## Which share of Se replaced by S gives SbSeI (Pnma) the right lattice parameter c

At which share of Se replaced by S does SbSeI (Pnma) reach a lattice parameter c of 10.43 Å, within 0.01 Å? We answer that by running PET-MAD-S 1.6+D3(BJ) calculations in UPET 0.3.1. Keep in mind that the choices are 0, 25, 50, 75 and 100 %. We can't do a run at any other setting.

At 75 %, the result is 10.35 Å. The value is below the target, but one run doesn't tell us which way to move. At 25 % we get 10.50 Å. A linear estimate based on the last two runs says about 48 %. The nearest setting we have is 50 %, giving 10.43 Å. That's within the tolerance of the target, so we can stop here.